Our task is to find, among 15 crystals that contain magnesium, a crystal with a band gap of 3.23 eV, within 0.10 eV. Each candidate is calculated in turn with LDA, using FLEUR MaX-R8.1. The geometries entering these calculations come from a prior relaxation with PBEsol.

We already know the mean atomic mass of all the candidates, and it is given in the following table.

```
candidate    structure  mean atomic mass (u)
MgZn2CdO4         Amm2                    41
BaMg2Sb2         P-3m1                    86
MgZn2O3         I4/mmm                    34
MgS           wurtzite                    28
MgBi2O5           Cmcm                    65
Y4MgP4O          P-43m                    52
Mg4As2Se         P-6m2                    47
La2MgTiO6       P2_1/c                    45
MgZnSnO4          Imma                    39
Mg3AsP            Cmme                    36
MgZn2      cubic Laves                    52
Mg3ZnSe4          C2/m                    57
Mg2Pb3As3         P4mm                   112
MgSiSb2          I-42d                    74
Mg3Zn2O5          R-3m                    28
```

Earlier results for crystals that contain magnesium show that those with a higher mean atomic mass mostly have a smaller band gap, and this guides our choice among the candidates.

Beginning with MgZnSnO4, we find a band gap of 1.46 eV. To raise the result, a candidate with a lower mean atomic mass is selected: MgS (28 u), giving 3.19 eV. With this result inside the tolerance, we have found the crystal we were looking for.